Step by step: reaching a chosen density in ScV2BrN2 (P-6m2) by changing the strain along [1-100] under uniaxial stress

Using PBEsol in Quantum ESPRESSO, we calculate the density of ScV2BrN2 (P-6m2) at several settings of the strain along [1-100] under uniaxial stress, looking for the one that gives 5.43 g/cm³ within 0.01 g/cm³. Runs are available at 0, +1.5, +3 and +4.5 % and at no other settings.

We start at 0 % and get 5.59 g/cm³. A value that is too high can be corrected with some basic physics: stretching a crystal usually lowers its density. So we move to +3 %. This gives 5.48 g/cm³. A linear estimate from the last two runs points to about +4.4 %. The nearest setting available is +4.5 %, and there the result is 5.43 g/cm³. That is within the tolerance, and no further runs are needed.